Which of 8 crystals of space group P2_1/m that contain germanium has a density of states near the Fermi level of 0.289 states/eV per atom, within 0.009 states/eV per atom? The density of states near the Fermi level is calculated for one candidate at a time with PBE in VASP 6.6.1. The candidates and their mean atomic mass, which is already known, are given below.

```
candidate	mean atomic mass (u)
PtIrSiGe	122.0
Pt2SiGe	122.7
Zr2SiGe	70.8
NiPtGe2	99.8
NiPdSiGe	66.5
Co2SiGe	54.6
NiMoSiGe	63.8
CoPtSiGe	88.7
```

Among crystals of space group P2_1/m that contain germanium, a higher mean atomic mass has in earlier results mostly gone together with a lower density of states near the Fermi level. The search makes use of this tendency.

The first result, for CoPtSiGe, is 0.226 states/eV per atom. The last value being too low, Zr2SiGe follows, with a lower mean atomic mass of 70.8 u. It returns 0.261 states/eV per atom. From the last two results, a straight line indicates a mean atomic mass of roughly 56.5 u. Co2SiGe, whose mean atomic mass of 54.6 u is nearest among those left, gives 0.579 states/eV per atom. On a linear estimate from the last two results, a mean atomic mass of roughly 69.4 u is required. The nearest remaining candidate is NiPdSiGe, at 66.5 u, which yields 0.362 states/eV per atom. The search ends without a match. Based on the results so far and the rule guiding the search, the wanted crystal should have a mean atomic mass between 66.5 u and 70.8 u, yet none of the untried candidates falls in that range. The closest result was that of Zr2SiGe, at 0.261 states/eV per atom.